# LuZn (CsCl type): finding the biaxial strain in the (001) plane that gives the wanted Fermi velocity

Goal for LuZn (CsCl type): find the biaxial strain in the (001) plane that gives a Fermi velocity of 4.029 ×10⁵ m/s, to within 0.020 ×10⁵ m/s. Runs are done in FLEUR MaX-R8.1 at the PBEsol level. Relaxation of the structures was done separately, with r2SCAN, before the runs listed here. Runs can be done only at -2.4, -1.6, -0.8 and 0 %.

First run at 0 %: 4.207 ×10⁵ m/s. Too high on the first run, which already used an extreme setting. The remaining choices all lie on one side. Trying −1.6 %: 3.979 ×10⁵ m/s.

The runs at −1.6 % and 0 % bracket the target. A run at −0.8 % in between gives 4.101 ×10⁵ m/s. Neither −1.6 % nor −0.8 % comes within the tolerance, though 4.029 ×10⁵ m/s lies between their results and no setting lies between them. Nearest: −1.6 %, with 3.979 ×10⁵ m/s. Drawing a straight line between the results gives about −1.27 %.